Which share of Si replaced by Ge yields the wanted lattice parameter a in Si (diamond)

The goal is the share of Si replaced by Ge at which Si (diamond) has a lattice parameter a of 5.47 Å, to within 0.01 Å. Each run uses PET-OMat-S in UPET 0.3.1. Calculations can be done for 0, 25, 62.5, 87.5 and 100 % and for no other setting.

At 87.5 %, the result is 5.72 Å. That is too high. One run does not show which way to go, so we try 100 %. This gives 5.77 Å. A straight line through the last two results points to 25 %. The nearest setting we can use is 25 %. It gives 5.53 Å. By a linear estimate, the target lies at about 6 %. The closest available setting is 0 %, and it gives 5.47 Å. This is within the tolerance. The search ends.